## Which biaxial strain in the (010) plane puts the density of SiGe (Pmma) where we want it

We want the biaxial strain in the (010) plane at which SiGe (Pmma) has a density of 4.047 g/cm³, give or take 0.009 g/cm³. The runs below use Tersoff in LAMMPS 22 Jul 2025. Only the following settings are available for the runs: -3, -2, -1 and 0 %.

The first run, at 0 %, gives 3.930 g/cm³. The value so far is too low. Since stretching a crystal usually lowers its density, the next setting to try is -1 %, and that gives 3.990 g/cm³. A straight line through the last two runs reaches the target at about -1.9 %. The nearest available setting is -2 %, which gives 4.050 g/cm³. That meets the target within the tolerance, and the search ends here.